For MoSe2 (P6_3/mmc), the question is which number of layers gives a band gap of 1.13 eV within 0.03 eV. It is answered with LAK calculations, run in VASP. The calculations start from structures that had been relaxed beforehand with PBE+D3(BJ). Runs are possible at 1, 2, 3 and 4 layers, and not at any setting in between.

At 4 layers, the first run yields 1.05 eV. The search began at the edge of the available settings, where the result came out too low. This leaves one direction open, and the run with 3 layers gives 1.12 eV. The result lies within the tolerance, and the search stops here.